### Adjusting biaxial strain in the (100) plane to reach a target density in Si2Ge3C3 (Pm)

Target for this search: a density of 4.671 g/cm³ for Si2Ge3C3 (Pm), within 0.009 g/cm³, set by choosing the biaxial strain in the (100) plane. The runs are done with PBEsol in GPAW. At present, the calculations can be carried out at 0, +0.8, +1.6 and +2.4 % only.

A first run at 0 % comes out at 4.687 g/cm³. So far the result is too high. It is known that stretching a crystal usually lowers its density. Following this, the search moves to +1.6 % and obtains 4.601 g/cm³. With the target between the values at 0 % and +1.6 %, a run at +0.8 % follows, giving 4.643 g/cm³. Neither 0 % nor +0.8 % is close enough, although these neighbouring settings give results on either side of 4.671 g/cm³. Of the two, 0 % is closer, at 4.687 g/cm³. A linear estimate between them reaches the target at roughly +0.29 %.